Calculations with r2SCAN+D3(BJ)-ATM in the unnamed plane-wave code are used to find the shear strain between [110] and [001] at which BaZrO3 (cubic perovskite) has a minimum optical phonon frequency of 95.2 cm⁻¹, to within 0.9 cm⁻¹. The choice is limited to 0, +1.5, +3 and +4.5 %, because runs were possible only at these settings.

At 0 %, the first calculation gives 107.0 cm⁻¹. With the first run at the limit of the range and its value too high, only the settings on the far side were left to try. +1.5 % came next and gave 101.0 cm⁻¹. A straight line through the last two runs reaches the target at about +2.9 %. The nearest available setting is +3 %, which gives 94.8 cm⁻¹. The result lies close enough to 95.2 cm⁻¹ to count as a match, and the search stopped here.

The complete set of runs, in the order in which they were made, is shown in the table below.

| strain (%) | min. optical phonon at Γ (cm⁻¹) |
|---|---|
| 0 | 107.0 |
| 1.5 | 101.0 |
| 3 | 94.8 |